Selecting from crystals that contain lutetium by band gap

Among 12 crystals that contain lutetium, one with a band gap of 2.31 eV, within 0.20 eV, is sought. Candidates are calculated one at a time with LDA in GPAW. The calculations start from structures already relaxed with PBE.

Each candidate comes with a known mean atomic mass:

```
candidate   structure  mean atomic mass (u)
LuTaPb2O6          R3                 86.63
LuNbSi2O8       I-4m2                 37.67
LaLuO3           P3m1                 72.38
LuYO3        P6_3/mmc                 62.37
LaLu3S4         Pm-3m                 99.01
Lu2Al3Fe         R-3m                 81.12
LuTaSi2O8         I-4                 45.01
Rb2LaLuS4        C2/m                 76.63
LuYSi2O7           C2                 39.28
LuAg2          I4/mmm                130.24
LaLuO3           C2/m                 72.38
CsRbLu2Se4       C2/m                110.53
```

Earlier results for crystals that contain lutetium show that those with a higher mean atomic mass mostly have a smaller band gap, and this guides the choice.

1. The first candidate is Lu2Al3Fe, and its band gap comes out as 0.00 eV.
2. Too low, so the search moves to a lower mean atomic mass. LuYSi2O7, at 39.28 u, gives 4.52 eV.
3. Linear estimate from the last two results: a mean atomic mass of about 59.74 u. The closest remaining candidate is LuYO3, at 62.37 u, giving 3.03 eV.
4. That lies above the target. Choosing a higher mean atomic mass leads to Rb2LaLuS4, at 76.63 u, which gives 2.22 eV.

It is therefore the crystal that was sought, and no further candidates need checking.